The question was which of 11 point defects in crystals that contain selenium had a change in volume per atom of 0.9 %, within 0.1 %. We calculated the change in volume per atom one candidate at a time, with MACE-MPA-0+D3(BJ) in MACE 0.3.16.

Earlier work had computed the distance to the site's neighbours for all candidates. The values follow.

```
candidate,crystal structure,defect,mean distance to neighbours (Å)
Ga4TeSe2S,P3m1,"Bi-doped, cell of 32 atoms",2.695
Ga4Te3Se,P-3m1,"P-doped, cell of 48 atoms",2.331
HfSnSe3S,P3m1,"As-doped, cell of 24 atoms",2.634
GaIn3Se3S,P3m1,"8.33% Sn, −2% biaxial strain in the (0001) plane",2.592
Bi2SeO2,I4/mmm,"Sb-doped, cell of 25 atoms",3.564
WMoSeS3,Cm,8.33% Sb,2.738
Cd3SeS2,Imm2,"Br-doped, cell of 30 atoms",2.865
Ga3Te2Se,Cm,25% As,2.472
Ga4TeSe3,P3m1,"P-doped, cell of 32 atoms",2.350
W4Se5S3,P3m1,"Bi-doped, cell of 36 atoms",2.831
Hf2SeS3,P3m1,"As-doped, cell of 24 atoms",2.636
```

Earlier results for point defects in crystals that contain selenium showed a pattern. Those with a larger distance to the site's neighbours mostly had a larger change in volume per atom. This guided the choice.

We started with Ga3Te2Se with 25% As. It gave -3.5 %. The value fell short, so we moved to a larger distance to the site's neighbours. Sb-doped Bi2SeO2, at 3.564 Å, gave 1.3 %. This was too high. We picked Bi-doped W4Se5S3, with a smaller distance to the site's neighbours of 2.831 Å. The result was 0.9 %. With 0.9 %, Bi-doped W4Se5S3 was close enough to 0.9 %. The search used three runs.